This section describes a search for the biaxial strain in the (0001) plane that brings the minimum direct gap of Li3Sb (P6_3/mmc) to 1.81 eV, within a tolerance of 0.01 eV. All runs used optB88-vdW in SIESTA. The setting can take only the values 0, +1.2, +2.4 and +3.6 %, and no other values were available for the calculations.

At 0 %, the first calculation yields 1.89 eV. Because the first run was made at an extreme setting and its value came out too high, the search can move in one direction only. With +1.2 %, the result is 1.87 eV.

Moving in the same direction, but further, to +2.4 %, gives 1.81 eV. The result falls within the tolerance, which completes the search after three runs.